## Screening of crystals of four elements for a wanted bulk modulus

Which of 12 crystals of four elements has a bulk modulus of 67 GPa, within 4 GPa, is determined with LDA in CP2K, the bulk modulus being calculated for one candidate at a time.

The candidates are listed below together with their volume per atom, taken from earlier calculations.

| candidate | structure | volume per atom (Å³) |
|---|---|---|
| AlB2AsP2 | I-4m2 | 14.62 |
| TiVCN | P4/mmm | 8.88 |
| AlGa2As2N | P3m1 | 17.99 |
| Al2InSb2As | Cm | 27.82 |
| Mg2ZnCdO4 | P3m1 | 12.65 |
| Ga4TeSeS2 | P3m1 | 23.52 |
| In4TeSe2S | P3m1 | 28.83 |
| Al3Ga3SbAs5 | P3m1 | 23.19 |
| Cd2BiSbO6 | R3 | 13.50 |
| Ca3Ag3Bi2P | P-6 | 22.53 |
| Si4Ge6SnPb | Pmm2 | 22.77 |
| Ga4TeSeS2 | Pm | 24.58 |

Earlier results for crystals of four elements indicate that a larger volume per atom mostly comes with a lower bulk modulus, and the candidates are chosen with this in mind.

1. Mg2ZnCdO4 is calculated first and yields 126 GPa.
2. This is too high, so a crystal with a larger volume per atom is taken next: AlGa2As2N, with 17.99 Å³. It gives 92 GPa.
3. From a linear estimate through the last two results, the target corresponds to a volume per atom of about 21.92 Å³. The closest remaining candidate is Ca3Ag3Bi2P, with 22.53 Å³, which yields 67 GPa.

The target value of 67 GPa is reached with this crystal, after three runs in total.